The workflow varies the strain along [100] under uniaxial stress for RuSn2 (I4/mcm). It stops when the calculated mean nearest-neighbour distance is within 0.001 Å of 2.802 Å. All runs use PET-OMat-S in UPET. The available settings are limited to -2.4, -1.6, -0.8 and 0 %.

Run one uses 0 %. It yields 2.818 Å. The value so far is too high. Since stretching a crystal usually moves its atoms apart, the next setting is taken from the side this points to. That setting is −0.8 %. It gives 2.810 Å.

The last two results define a straight line. This line meets the target at about −1.60 %. The next run uses the nearest setting, −1.6 %, and gives 2.802 Å. The result is close enough to the target. The search finishes after three runs.